The question here is at which strain along [0001] under uniaxial stress the volume per atom of SrCuSb (P6_3/mmc) reaches 26.27 Å³, within 0.04 Å³. Calculations with r2SCAN in VASP are used to answer it. Calculations are available only at the following settings: -2, -1, 0, +1 and +2 %.

At 0 %, the first run gives 26.16 Å³.

The value so far is too low. Since stretching a crystal usually gives it more volume, the next setting to try is +2 %, which gives 26.52 Å³.

A linear estimate from the last two points puts the target near +0.6 %, so we run at +1 %, the closest setting, and obtain 26.34 Å³.

The search ends without a match. The target of 26.27 Å³ lies between the results for 0 % and +1 %, two neighbouring settings, yet neither is close enough. Of the two, +1 % comes nearest, with 26.34 Å³. Interpolating linearly between them places the target at roughly +0.6 %.